Which of the crystals with the fluorite structure has the band gap I want?

Which of 10 crystals with the fluorite structure has a band gap of 5.73 eV, within 0.30 eV? I calculated the band gap with GLLB-SC in GPAW 26.7.0, one candidate at a time. The structures themselves come from an earlier relaxation with PBEsol.

Here is the mean atomic mass of each candidate, known in advance:

| candidate | mean atomic mass (u) |
|---|---|
| MgF2 | 20.8 |
| CaCl2 | 37.0 |
| SrF2 | 41.9 |
| BaF2 | 58.4 |
| BaCl2 | 69.4 |
| PbCl2 | 92.7 |
| HgF2 | 79.5 |
| PbF2 | 81.7 |
| CaF2 | 26.0 |
| HfO2 | 70.2 |

In earlier results for crystals with the fluorite structure, a higher mean atomic mass is mostly paired with a smaller band gap. I used that pattern to decide which candidate to try.

I began with SrF2 and got 12.95 eV. The value is too high, so the next candidate has a higher mean atomic mass: PbCl2, at 92.7 u, giving 5.72 eV. That value is what I was looking for, so the search ends with this crystal.